At which share of Ag replaced by Pt does the formation energy of Ag2Au (C2/c) come to 0.0203 eV/atom, within 0.0060 eV/atom? We find out with PET-OMat-S in UPET. We can run the calculation only at 0, 25, 50, 75 and 100 %.

We start at 25 %. The result is -0.0459 eV/atom. The result lies too low. A single run cannot show the trend. We test 75 % and get 0.0163 eV/atom. This lies within the tolerance of the target, so the search ends.